We ask at which strain along [0001] under uniaxial stress the volume per atom of Hf3N2 (R-3m) reaches 13.97 Å³, within 0.01 Å³, and answer this with calculations using MACE-MPA-0 in MACE 0.3.16. We restrict the runs to -2, -1, 0, +1 and +2 %, and no intermediate settings are computed.

We begin at 0 % and obtain 13.90 Å³.

The current result is too low, and stretching a crystal usually gives it more volume. The next run therefore uses +2 % and yields 14.05 Å³.

A linear estimate places the target at about +0.9 %. Taking the nearest available setting, +1 %, we obtain 13.97 Å³.

With this result inside the tolerance, the search concludes.